At which pressure does YMgScO4 (Aem2) have a lattice parameter a of 5.4128 Å? A deviation of up to 0.0040 Å is accepted. The search uses r2SCAN calculations run in the unnamed code. Runs are possible only at the following settings: 0, 3, 6 and 12 GPa.

The first run is made at 0 GPa. It gives 5.4331 Å. The current value is too high. It is known that pressure usually shortens the lattice parameters. The next setting is chosen on that basis. The run uses 6 GPa. It gives 5.3958 Å. A straight line through the last two runs reaches the target at about 3.3 GPa. The nearest available setting is 3 GPa. It gives 5.4143 Å. The condition is fulfilled. No further runs are needed.